Calculations with PBE in VASP determine the volume per atom of 12 crystals that contain aluminium, one at a time, until one comes to 20.47 Å³, within 0.50 Å³. The mean atomic mass is already known for each candidate:

```
candidate     structure  mean atomic mass (u)
CsSrAl7Ge          P4mm                 48.20
Al5Ga2BN8          P3m1                 24.83
AlAg5              P2/m                 94.39
Al6Co2NiIr3       P-3m1                 76.26
BaTaAl4Au4         P4mm                121.41
Al8Cu2AgPt         C222                 53.82
BaCaAl7Ga            P2                 43.60
AlBiO3               R3                 56.79
Y2Sc2Al3N7         R-3m                 31.91
MnAl2Ni          P4/mmm                 41.90
AlPd3        Cu3Au type                 86.56
VAl18Co4Ni3          Cm                 36.48
```

Earlier results for crystals that contain aluminium show that those with a higher mean atomic mass mostly have a larger volume per atom. This trend guided the choice of candidates.

For Al5Ga2BN8, the first candidate, the volume per atom comes out as 10.37 Å³. With the value too low, the next candidate is AlAg5, with a higher mean atomic mass (94.39 u). It yields 17.42 Å³. The result falls short of the target. BaTaAl4Au4, whose mean atomic mass is higher at 121.41 u, follows and gives 20.24 Å³. This crystal meets the target of 20.47 Å³, so the search stops here.